Goal: a volume per atom of 14.4 Å³, within 0.2 Å³. Candidates: 13 crystals that contain manganese. Method: WC in SIESTA, one candidate per run.

For every candidate, we already know the mean atomic mass:

| candidate | structure | mean atomic mass (u) |
|---|---|---|
| MnTlNi2 | Heusler | 94.18 |
| MnFe2Ni8Pt | Pmmm | 69.27 |
| Mn3CoB4 | Pm | 33.37 |
| Ba2MnCoO5 | P4/mmm | 52.06 |
| CaLa2MnO6 | R-3 | 46.88 |
| TiMnPb2O6 | P4/mmm | 61.32 |
| CaMn2Bi2 | P-3m1 | 113.58 |
| MnCuO2 | C2/m | 37.62 |
| Sr2MnCoO5 | P4/mmm | 41.01 |
| MnCo | WC type | 56.94 |
| La2MnCoO6 | R-3 | 48.77 |
| MnCoRu2O6 | R3 | 41.20 |
| MnFeCo3Pd3 | R-3m | 75.86 |

Earlier results for crystals that contain manganese show that a higher mean atomic mass mostly goes with a larger volume per atom. This guides the choice.

We calculate Mn3CoB4 first. It gives 8.1 Å³.

The result is below the target. Next: a crystal with a higher mean atomic mass, namely MnFe2Ni8Pt (69.27 u). Result: 11.2 Å³.

A straight line through the last two results reaches the target at a mean atomic mass near 106.33 u. The closest candidate still left is CaMn2Bi2 (113.58 u), which gives 27.3 Å³.

A straight line through the last two results puts the target at a mean atomic mass of about 78.08 u. Of the remaining candidates, MnFeCo3Pd3 comes nearest (75.86 u). It gives 12.7 Å³.

Since the result is too low, we choose a crystal with a higher mean atomic mass. This is MnTlNi2, at 94.18 u. Its result is 13.7 Å³.

The search ends here without a match. The results so far and the search rule place the wanted mean atomic mass between 94.18 u and 113.58 u. No untried candidate falls in that range. The closest result is that of MnTlNi2, at 13.7 Å³.